To find the biaxial strain in the (001) plane that gives GaP (zinc blende) a mean nearest-neighbour distance of 2.3665 Å within 0.0010 Å, I ran a series of r2SCAN calculations with GPAW 26.7.0. I could run the calculations only at the following settings: -2.25, -1.5, -0.75 and 0 %.

A first run at 0 % resulted in 2.3725 Å. It is known that stretching a crystal usually moves its atoms apart. Because the current value was too high, this pointed to -1.5 % as the next setting, and the run there gave 2.3596 Å.

From a straight line through the previous two runs, I estimated about -0.70 %. The nearest setting available was -0.75 %, where the value came out as 2.3660 Å. This falls within the tolerance, and the search was complete.

I list the runs here in the order in which they were performed.

| strain (%) | mean nearest-neighbour distance (Å) |
|---|---|
| 0 | 2.3725 |
| -1.5 | 2.3596 |
| -0.75 | 2.3660 |